For ScAlO3 (C2/m), the biaxial strain in the (001) plane was sought at which the volume per atom equalled 11.66 Å³ to within 0.05 Å³. All runs used PET-OMat-S in UPET. Runs were restricted to 0, +1.5, +3 and +4.5 %.

Run one was done at 0 % and gave 11.54 Å³. Because stretching a crystal usually gives it more volume, and because the value so far was too low, the search continued with +3 %. This run gave 12.05 Å³. Since the results at 0 % and +3 % bracketed the target, the next run was at +1.5 %, between them. This gave 11.80 Å³. Between the neighbouring settings 0 % and +1.5 % the result crossed 11.66 Å³, but no available setting came within the tolerance. The best result was 11.54 Å³, from 0 %. A linear estimate placed the crossing near +0.7 %.